We look for a crystal among 11 crystals that contain tin whose longitudinal speed of sound is 2.2 km/s, to within 0.2 km/s. Each candidate is calculated in turn, using MACE-MPA-0 in MACE.

The following table gives the mean atomic mass of all candidates. These values were available before the search.

| candidate | structure | mean atomic mass (u) |
|---|---|---|
| La3Rh3SnSb2 | Amm2 | 120.85 |
| SiGeSn2O8 | C2/m | 38.84 |
| Si2Ge3Sn2C | Pmm2 | 65.44 |
| Mg2SiSnN4 | Pc | 31.43 |
| MnCdSn2O6 | R3 | 50.08 |
| Zr6AlSnC2 | Fm-3m | 71.71 |
| TiSiGeSnO8 | P1 | 32.94 |
| ZrSnPb2Se6 | Cm | 109.82 |
| Sn4TeSeS2 | C2/m | 93.19 |
| CuSnO3 | R3c | 46.05 |
| ZnCdSn2O6 | Cm | 51.12 |

Earlier results indicate a rule for crystals that contain tin. Those with a higher mean atomic mass mostly show a lower longitudinal speed of sound. The search relies on this rule.

Candidate one is TiSiGeSnO8. Its calculated longitudinal speed of sound is 3.5 km/s. The target is lower than this result. A candidate with a higher mean atomic mass is therefore chosen. ZnCdSn2O6, at 51.12 u, gives 5.2 km/s. The result for ZnCdSn2O6 runs against the rule. Clearly mean atomic mass is not the only factor. Since the result exceeds the target, the next candidate has a higher mean atomic mass. This is ZrSnPb2Se6 (109.82 u), which gives 2.1 km/s. The tolerance is met by this crystal. The search took three runs in total.